## A target elastic constant C12 among crystals that contain ruthenium

Here we have 9 crystals that contain ruthenium, and we want the one whose elastic constant C12 is 218 GPa, give or take 5 GPa. The elastic constant C12 of each candidate gets calculated with CHGNet 0.3.0 in the chgnet package, one after the other. The table below lists the volume per atom of each candidate, known from earlier calculations.

| candidate | structure | volume per atom (Å³) |
|---|---|---|
| BaRuO3 | cubic perovskite | 13.4 |
| PtRu2 | CdI2 type | 14.6 |
| SrRuO3 | cubic perovskite | 12.6 |
| Ti2FeRuO6 | R3 | 10.8 |
| Ru3Mo | Cu3Au type | 14.4 |
| LaScRuBiO6 | R3 | 13.3 |
| La2AlRuO6 | P4/mmm | 11.9 |
| RuGe | CsCl type | 14.2 |
| FeRuBi2O6 | R3 | 13.1 |

So for crystals that contain ruthenium, earlier results say the volume per atom and the elastic constant C12 mostly rise together. A larger volume per atom tends to mean a higher elastic constant C12, and we pick on that basis.

Starting with La2AlRuO6, we get an elastic constant C12 of 175 GPa. Below the target. Next is SrRuO3, whose volume per atom is larger at 12.6 Å³, giving 121 GPa. Here the rule of thumb fails, since SrRuO3 ends up further from the target, so something besides the volume per atom plays a part. Since the result is below the target, we look for a larger volume per atom. PtRu2, at 14.6 Å³, gives 219 GPa. Here we have it: this crystal is the one we wanted.